Tuning the mean nearest-neighbour distance of Rh (fcc) by share of Rh replaced by Pt

The mean nearest-neighbour distance of Rh (fcc) is to be brought to 2.744 Å, within 0.005 Å, by choosing the share of Rh replaced by Pt. The calculations use the unnamed code with PBE. Calculations can be done at 0, 37.5, 62.5, 75 and 100 % and at no other setting.

The first run, at 0 %, gives 2.708 Å. A value that is too low at the outermost setting leaves a single direction open. The search therefore continues with 37.5 % and obtains 2.745 Å. This is within the tolerance, and the search ends.